Dependence of the volume per atom of Si2Ge2C (R3m) on biaxial strain in the (0001) plane

Calculations with MACE-MPA-0 in MACE 0.3.16 are used to locate the biaxial strain in the (0001) plane at which the volume per atom of Si2Ge2C (R3m) equals 17.13 Å³ to within 0.04 Å³. Runs are available only at -3, -2, -1 and 0 %.

We begin at 0 % and obtain 17.26 Å³. The result so far is too high. Since stretching a crystal usually gives it more volume, the next run uses -1 %, which gives 17.04 Å³. No setting meets the target. The neighbours -1 % and 0 % bracket 17.13 Å³ without either falling within the tolerance. -1 % comes closest, at 17.04 Å³, and linear interpolation places the target near -0.6 %.